### Tuning the maximum zone-centre phonon frequency without LO shift of Zr2Ni (I4/mcm) through the pressure

The aim is to find the pressure at which the maximum zone-centre phonon frequency without LO shift of Zr2Ni (I4/mcm) reaches 277.87 cm⁻¹, within 1.00 cm⁻¹. Calculations with EAM in LAMMPS are used to answer this. Only the settings 0, 2, 4 and 6 GPa were available for the runs.

We start at 0 GPa, where the calculation yields 262.77 cm⁻¹. The opening run sat at one end of the available settings, and the value it produced was too low. The remaining candidates all lie on one side, so 2 GPa comes next. Its result is 270.85 cm⁻¹. A linear estimate from the last two results places the target near 3.7 GPa, so the next run is at 4 GPa, the closest available setting. It yields 278.46 cm⁻¹. Since this falls within the tolerance, the search is finished.

The runs discussed above are summarized below, listed in the sequence in which they were made.

| pressure (GPa) | max. phonon at Γ, no LO shift (cm⁻¹) |
|---|---|
| 0 | 262.77 |
| 2 | 270.85 |
| 4 | 278.46 |